Task: find the biaxial strain in the (001) plane at which the mean nearest-neighbour distance of Ag2Mo5 (Fmmm) reaches 2.700 Å, within 0.004 Å. Each run calculates the mean nearest-neighbour distance with EAM in LAMMPS. The available settings are -2.25, -1.5, -0.75 and 0 %. Runs at other settings are not possible.

A first run at 0 % yields 2.724 Å. It is known that stretching a crystal usually moves its atoms apart. As the value so far is too high, -1.5 % is chosen next and yields 2.709 Å.

Drawing a straight line through the last two runs puts the target at about -2.40 %. The run at -2.25 %, nearest to it, gives 2.688 Å. The target 2.700 Å lies between the results for the neighbouring settings -2.25 % and -1.5 %, but neither is within the tolerance. The closest is -1.5 %, with 2.709 Å. A straight line between the two results reaches the target at about -1.82 %.